Searching crystals of space group Fmmm for a target formation energy

There are 15 crystals of space group Fmmm to choose from. We want one with a formation energy of -0.163 eV/atom, give or take 0.040 eV/atom. Each candidate is calculated in turn with r2SCAN in VASP. Earlier calculations give the mean nearest-neighbour distance of each candidate. The table lists them.

| candidate | mean nearest-neighbour distance (Å) |
|---|---|
| TaMo2 | 2.720 |
| Ti4Si3Ge | 2.630 |
| Ti2W3 | 2.732 |
| TaW2 | 2.739 |
| ReW2 | 2.712 |
| In2TeS | 2.829 |
| AgRe2 | 2.619 |
| GaTlTeS | 2.841 |
| Ta2Ag | 2.806 |
| Ta2F | 2.076 |
| TeSe3 | 2.815 |
| Pt6Si2Ge | 2.484 |
| Rb2Cu3S4 | 2.525 |
| Sc2AlIn3N6 | 2.191 |
| Nb2Ag | 2.776 |

A rule of thumb guides the next pick. In earlier results for crystals of space group Fmmm, those with a larger mean nearest-neighbour distance mostly have a higher formation energy.

1. First up is Nb2Ag, with a formation energy of 0.088 eV/atom.
2. To bring the value down, we need a smaller mean nearest-neighbour distance. Ti4Si3Ge has 2.630 Å and gives -0.502 eV/atom.
3. A linear estimate points to a mean nearest-neighbour distance near 2.714 Å. The nearest remaining candidate is ReW2, with 2.712 Å. Its result is 0.075 eV/atom.

So the search comes up empty. The wanted mean nearest-neighbour distance should sit between 2.630 Å and 2.712 Å. That follows from the results so far and from the rule that guided the search. But none of the remaining candidates lies in that range. The closest was ReW2, with 0.075 eV/atom.